Among 11 crystals of space group Im-3m, one is sought whose mean nearest-neighbour distance is 2.549 Å, within 0.050 Å. Each candidate is calculated in turn, using PBEsol in VASP 6.6.1.

The table lists each candidate with its mean atomic mass, which is already known.

| candidate | mean atomic mass (u) |
|---|---|
| CsRb3Cl4 | 66.4 |
| Y4CuIr3 | 124.5 |
| LaAl4Bi3O12 | 53.3 |
| Sc3Al4Ni | 37.7 |
| Fe4Co3Pt | 74.4 |
| Ba3SrSn4O12 | 58.3 |
| Cs4SnPb3I12 | 139.7 |
| Cs4SnPb3Cl12 | 84.9 |
| Cs4SnPb3Br12 | 111.5 |
| Pd3Sn7 | 115.0 |
| Al4CoRu3 | 58.8 |

Earlier work on crystals of space group Im-3m gives a rule. A higher mean atomic mass mostly means a larger mean nearest-neighbour distance. The search follows this rule.

The search starts with Ba3SrSn4O12. It gives 2.228 Å.

The result is too low. The next candidate is Cs4SnPb3Cl12, with a higher mean atomic mass of 84.9 u. It gives 3.016 Å.

By a linear estimate, the target needs a mean atomic mass of about 69.1 u. Among the remaining crystals, CsRb3Cl4 is closest (66.4 u). It gives 3.415 Å.

For CsRb3Cl4, the value moved away from the target, against the rule. The mean atomic mass alone does not decide the result. The search continues. A lower mean atomic mass should lower the result, so we calculate Al4CoRu3, with 58.8 u, and find 2.551 Å.

This crystal is the one sought. The search took four runs.